The aim is to find the strain along [001] under uniaxial stress at which the volume per atom of InTe (I4/mcm) comes to 33.79 Å³, within 0.02 Å³, using PET-OMat-S calculations in UPET. The accessible settings are limited to 0, +0.8, +1.6 and +2.4 %, and no intermediate values can be run.

A first run at +0.8 % yields 33.90 Å³.

At this stage the value is too high. Given that stretching a crystal usually gives it more volume, 0 % is the setting to try next, and it gives 33.80 Å³. Here the result falls within the tolerance, which concludes the search.